### Adjusting the biaxial strain in the (110) plane to reach a target band gap in Ga3SbP2 (I-4m2)

For Ga3SbP2 (I-4m2), a band gap of 0.40 eV is wanted, with a tolerance of 0.01 eV. The biaxial strain in the (110) plane is changed from run to run, and the band gap is calculated each time with PBEsol in Quantum ESPRESSO. Calculations can be run only at the following settings: -4.5, -3, -1.5 and 0 %.

The first run is made at 0 %, and a value of 0.44 eV is obtained. A value that is too high was found at the first setting, which lies at the edge of the available range. All remaining candidates are on one side of it. −3 % is therefore chosen, and the result is 0.30 eV. If a straight line is drawn through the last two results, the target is reached at about −0.9 %. The run is made at the nearest available setting, −1.5 %, and gives 0.40 eV. The target is therefore met within the tolerance, and the search ends here after three runs.